**Matching a mean nearest-neighbour distance within crystals that contain tungsten**

Among 11 crystals that contain tungsten, one with a mean nearest-neighbour distance of 2.529 Å (tolerance 0.020 Å) is wanted. Candidates are calculated singly with r2SCAN in VASP 6.6.1. The mean atomic mass is available for each candidate beforehand:

\begin{tabular}{lr}
\hline
candidate & mean atomic mass (u) \\
\hline
TaW6 (Fmmm) & 183.43 \\
AlOs2W (Heusler) & 147.82 \\
W3Si (P4\_2/nbc) & 144.90 \\
Sr2WO4 (I4/mmm) & 60.44 \\
W2Si3Ge (I4\_1md) & 87.43 \\
WMoN2 (R-3m) & 76.95 \\
TiW3Si2C6 (P31m) & 60.64 \\
Ta2WMoSi8 (Cmm2) & 72.20 \\
Nb3WC2 (Cm) & 81.10 \\
TaW4Mo3 (Cmmm) & 150.52 \\
CuWSe4 (P-1) & 93.88 \\
\hline
\end{tabular}

Among crystals that contain tungsten, a higher mean atomic mass has mostly gone with a larger mean nearest-neighbour distance in earlier results. The search uses this to pick candidates.

First, TiW3Si2C6 is calculated, giving a mean nearest-neighbour distance of 1.949 Å.

Below the target, so the search turns to a higher mean atomic mass. AlOs2W, at 147.82 u, yields 2.649 Å.

A straight line through the two latest results suggests a mean atomic mass of about 132.87 u. The next run is for W3Si, at 144.90 u, and gives 2.522 Å.

The search therefore ends here, with this crystal as the one sought.